# Finding the pressure that gives CaTe (rock salt) the wanted mean nearest-neighbour distance

For CaTe (rock salt), I look for the pressure that brings the mean nearest-neighbour distance to 3.122 Å, with a tolerance of 0.002 Å. Each run is a PBEsol calculation in Quantum ESPRESSO. For this question, I am limited to 0, 0.5, 1 and 1.5 GPa.

I start with a run at 0 GPa and obtain 3.146 Å.

My result is too high at this point. Since pressure usually brings the atoms closer together, the next setting should be 1 GPa. It gives 3.121 Å. This result lies within the tolerance of the target value, so no further run is needed.